Search over strain along [100] under uniaxial stress for a target volume per atom of SrCuTeF (P4/nmm)

The question was at which strain along [100] under uniaxial stress the volume per atom of SrCuTeF (P4/nmm) reached 21.54 Å³, within 0.01 Å³. I answered it with calculations using CHGNet 0.3.0 in the chgnet package. Runs were possible at -2.4, -1.2, 0, +1.2 and +2.4 % and at no other settings.

At 0 %, the first result was 21.61 Å³.

Since stretching a crystal usually gives it more volume and the current value was too high, the next run went to -1.2 %. That run gave 21.54 Å³.

The result was within the tolerance, which ended the search after two runs.